## Screening of crystals of four elements for a given Debye temperature

This report covers a search among 17 crystals of four elements for a Debye temperature of 345 K within 10 K. Each candidate is calculated separately with PET-OMat-S in UPET 0.3.1.

The mean atomic mass is already known for all candidates and is listed as follows.

```
candidate,mean atomic mass (u)
MgCdGe2As4 (I-4),72.71
Ti2NbCo4Ag (P2/m),66.53
CoNi2Cu2Rh (Pmm2),67.72
In3Cu3AgSn (Pmm2),95.21
Zr2Hf2CN3 (R3m),74.18
ZrHfMoN3 (P-3m1),67.95
Al4NiRhRu2 (Pmm2),58.96
BaSiBH (P3m1),44.31
TiTaSi2Ge2 (C2),71.71
TiCoNi3Si10 (R3m),37.58
GaIn3As2N2 (Fmm2),74.01
La2ScTiO6 (Pm),46.66
LiNdMgHg (F-43m),94.02
NbMo2CN2 (P3m1),54.14
Cd4Hg2Se5S (P3m1),106.48
In2NiCu2Ag3 (Amm2),92.38
InB2Sb2As (Imm2),75.81
```

For crystals of four elements, earlier results link a higher mean atomic mass to a mostly lower Debye temperature. The next candidate is chosen on that basis.

The first candidate is In2NiCu2Ag3. Its Debye temperature comes out as 224 K. The value falls short of the target. Next is InB2Sb2As, which has a lower mean atomic mass (75.81 u). Result: 337 K. That matches the target of 345 K, so this crystal is the one sought. The search is complete after two runs.